Searching crystals that contain magnesium for one with a wanted electronic permittivity

You wanted to know which of the 13 crystals that contain magnesium has an electronic permittivity of 3.305, within 0.200. Since the electronic permittivity has to be calculated for one candidate at a time, I ran them one after another with PBEsol in the unnamed plane-wave code. From earlier calculations, the minimum direct gap of each candidate is already known, as the table below shows.

```
candidate	structure	minimum direct gap (eV)
MgZnTe2	P-4m2	1.532
MgCN2	R-3m	4.493
MgHfSe3	R-3	1.689
MgCd3S4	I-42m	1.553
MgZnCd2S4	Pm	1.646
Mg2Zn2CdTe5	I-4m2	1.337
SrMg2O3	Immm	3.299
Mg4SiGeO8	F-43m	3.895
Ca2MgS3	Cc	3.487
Mg4CdSe2S3	R3m	2.055
Mg4ClF7	Pm	4.304
MgSb2O6	C2/m	1.396
MgSiN2	Pna2_1	4.464
```

Since earlier results for crystals that contain magnesium show that a larger minimum direct gap mostly comes with a lower electronic permittivity, I let this guide the choice. The search began with MgZnTe2, at 7.174. Being too high, the result pointed to a crystal with a larger minimum direct gap. That was Mg4SiGeO8, at 3.895 eV, with a result of 3.270. That makes this crystal the one being looked for, and the search stops here.